Dependence of the band gap of InCl (Cmcm) on the thickness of a film with (001) faces

This section describes how I searched for the thickness of a film with (001) faces at which the band gap of InCl (Cmcm) equals 1.986 eV within 0.010 eV, with calculations at the PBEsol level in GPAW 26.7.0. Before these calculations, I relaxed all structures with r2SCAN. Only 6.7, 9, 11.2 and 13.4 Å can be used as settings.

The first run, at 9 Å, gives 1.917 eV.

The result falls short of the target, but from one run I cannot tell whether to increase or decrease the setting. A second run at 11.2 Å gives 1.739 eV.

The change went the wrong way. Turning to the other side, at 6.7 Å, gives 1.990 eV.

This falls within the tolerance, which ends the search after three runs.